At which biaxial strain in the plane normal to [001] does the pressure of Cu (fcc) reach 2.0 GPa, within 0.3 GPa? Calculations with PBEsol in the unnamed code answer this. Calculations are available only at -3, -2.5, -2, -1.5, -0.5, +0.5, +1, +1.5, +2, +2.5 and +3 %.

The first run, at -2.5 %, gives 3.2 GPa. So far the value was too high. The search moved to +1 % because stretching a crystal lowers the pressure in it. This run gave -0.9 GPa. By a linear estimate, the target lies at about -1.48 %. The run is made at -1.5 %, the nearest possible setting. It yields 1.8 GPa. This is within the tolerance, and the search ended.